## Selecting among crystals that contain iodine by Young's modulus

Which of 9 crystals that contain iodine has a Young's modulus of 32 GPa, within 1 GPa? To answer this, the candidates are calculated one at a time with PBE in CP2K.

The table below lists the mean nearest-neighbour distance of each candidate. These values come from earlier calculations.

```
candidate                  mean nearest-neighbour distance (Å)
CaZnAsI (R3m)                                             2.80
CsGeI2Cl (Pmmm)                                           3.10
In2ICl (P4/mmm)                                           3.40
Cs2Pb2I3Br3 (Pmmm)                                        3.33
Pd8PI (P-4)                                               2.42
MgScS2I (I-4m2)                                           2.59
RbPbI3 (cubic perovskite)                                 3.48
TlI (CsCl type)                                           3.73
TlPbI3 (cubic perovskite)                                 3.45
```

Earlier results for crystals that contain iodine show that those with a larger mean nearest-neighbour distance mostly have a lower Young's modulus. This guides the choice.

The search starts with TlI. It gives 18 GPa.

The result is too low. The next candidate is RbPbI3, with a smaller mean nearest-neighbour distance of 3.48 Å. It gives 17 GPa.

The value for RbPbI3 does not follow the rule of thumb. It moved away from the target. Other factors besides the mean nearest-neighbour distance matter. The search continues. Since the result falls short of the target, the next choice is CsGeI2Cl, whose mean nearest-neighbour distance of 3.10 Å is smaller. It yields 24 GPa.

By a linear estimate, the target needs a mean nearest-neighbour distance of about 2.67 Å. Among the remaining crystals, MgScS2I is closest (2.59 Å). It gives 33 GPa.

That matches the target. No further crystal needs to be checked.